The task is to find the biaxial strain in the (0001) plane that brings the minimum direct gap of TiAsCl (P3m1) to 2.201 eV within 0.010 eV. To this end, calculations were performed with PBEsol0 in PySCF. Prior to these calculations, the crystal structures had been relaxed with PBE+D3(BJ). Runs are possible at -1, -0.5, 0, +0.5 and +1 % and at no other settings.

The initial run was made at +1 % and produced 2.341 eV. The first run used the setting at one end of the range, and its value came out too high. That leaves only the settings on one side, so 0 % is tried next. It gives 2.272 eV. A linear estimate from the last two results places the target at about -1.03 %. The run was made at -1 %, the closest setting available, and yielded 2.115 eV. On a straight-line estimate through the last two results, the target lies at about -0.45 %. The next run was therefore made at -0.5 %, the nearest possible setting, and gave 2.194 eV. This lies within the tolerance of the target, and the search is concluded after four runs.